Matching a chosen effective hole mass within crystals of space group P-6m2

One at a time, 12 crystals of space group P-6m2 are calculated with PBEsol in VASP until one has an effective hole mass of 0.181 mₑ, within 0.040 mₑ. Each candidate has a known minimum direct gap from earlier calculations. They are as follows.

| candidate | minimum direct gap (eV) |
|---|---|
| MgPbSeS | 0.88 |
| Al5GaN6 | 2.61 |
| SrLa3As3S | 0.95 |
| In3IBr2 | 0.72 |
| Sc2AlInO6 | 2.72 |
| NaSr2AsI2 | 0.84 |
| LaLuO3 | 2.02 |
| Mg3SeS2 | 2.10 |
| KZnP | 0.93 |
| LuSc2AlO6 | 3.54 |
| Pb3TeSe2 | 0.72 |
| Sc5AlN6 | 1.37 |

For crystals of space group P-6m2, earlier results link a larger minimum direct gap with a larger effective hole mass in most cases. That trend steers the choice of candidate.

The first candidate is LaLuO3, with an effective hole mass of 1.743 mₑ.

Above the target, so the search moves to a smaller minimum direct gap. In3IBr2, with 0.72 eV, gives 0.172 mₑ.

This is the crystal that was looked for, so the search ends here.